Among 9 crystals that contain carbon, I want the one whose density comes to 5.8 g/cm³ within 0.4 g/cm³. The density is calculated with LDA in VASP 6.6.1, candidate by candidate. For all candidates the mean atomic mass is known beforehand, as listed here:

<table>
<tr><th>candidate</th><th>structure</th><th>mean atomic mass (u)</th></tr>
<tr><td>MgAl2C2</td><td>P-3m1</td><td>20.46</td></tr>
<tr><td>WC</td><td>WC type</td><td>97.93</td></tr>
<tr><td>Mg2C</td><td>antifluorite</td><td>20.21</td></tr>
<tr><td>HfC</td><td>NiAs type</td><td>95.25</td></tr>
<tr><td>CaC2</td><td>R-3m</td><td>21.37</td></tr>
<tr><td>LaC2</td><td>I4/mmm</td><td>54.31</td></tr>
<tr><td>CdC2</td><td>I4/mmm</td><td>45.48</td></tr>
<tr><td>Y2C</td><td>R-3m</td><td>63.27</td></tr>
<tr><td>GeCN2</td><td>R-3m</td><td>28.16</td></tr>
</table>

I go by a trend from earlier results for crystals that contain carbon: the ones with a higher mean atomic mass mostly also have a higher density.

First candidate: CdC2. Its density comes out as 5.1 g/cm³. Too low. I switch to a higher mean atomic mass, choosing LaC2 at 54.31 u: 5.6 g/cm³. This is the crystal I was looking for, and the search ends after two runs.